### Searching crystals that contain oxygen for a target band gap

Which of the 11 crystals that contain oxygen reaches a band gap of 3.12 eV, within 0.10 eV, follows from calculations with PBE in VASP, run for one candidate at a time.

Earlier calculations provide the formation energy of every candidate. The table shows these values.

```
candidate,formation energy (eV/atom)
Na3PtO2 (P4_2/mnm),-0.966
NbVO5 (P2/m),-2.450
GdAlO3 (C2/m),-3.063
Ca2VAsO6 (I4/m),-2.260
Ta2Sn2O7 (Fd-3m),-2.233
Y6WO12 (R-3),-3.373
HfTi2NbO8 (P-4m2),-2.931
LaAlO3 (I4/mcm),-3.317
Hf2SiGeO8 (Pm),-2.725
CaCuSO (Pmmm),-1.194
Na2CrO2 (Immm),-1.421
```

In earlier results for crystals that contain oxygen, the band gap is mostly smaller when the formation energy is higher. The candidates are chosen with this in mind.

1. LaAlO3 comes first and gives 3.57 eV.
2. Too high. A candidate with a higher formation energy follows, namely GdAlO3 at -3.063 eV/atom, and yields 3.06 eV.

This crystal meets the target of 3.12 eV, so no further candidate follows.